Matching a target density within crystals of space group P4mm

Task: among 12 crystals of space group P4mm, find one with a density of 1.94 g/cm³, within 0.20 g/cm³. Method: PBE. Program: VASP 6.6.1. One candidate per run. The candidates, with their known mean atomic mass:

```
candidate	mean atomic mass (u)
KNaBe3	17.82
Sn4AsSe	104.79
Na3TlC	57.07
ScAl3F	28.98
Ca3TlRh	85.50
Bi3H8	57.73
GeSn3Se	101.55
AgPdCl3	64.13
Bi3SbO3	113.81
Ca4B3	27.53
Al3NiSi	33.54
La3N2	88.95
```

Earlier results for crystals of space group P4mm show a trend. Those with a higher mean atomic mass mostly have a higher density. This guides the choice of candidates. Start with La3N2. The run gives 5.42 g/cm³. Too high. So the next candidate has a lower mean atomic mass. This is Al3NiSi, at 33.54 u. Result: 3.12 g/cm³. This is too high. The next choice is KNaBe3, whose mean atomic mass is lower, at 17.82 u. It gives 1.55 g/cm³. A straight line through the last two results puts the target at a mean atomic mass of about 21.72 u. Of the candidates left, Ca4B3 comes nearest with 27.53 u, and it gives 2.00 g/cm³. The result is within the tolerance. This crystal is the answer. The search took four runs.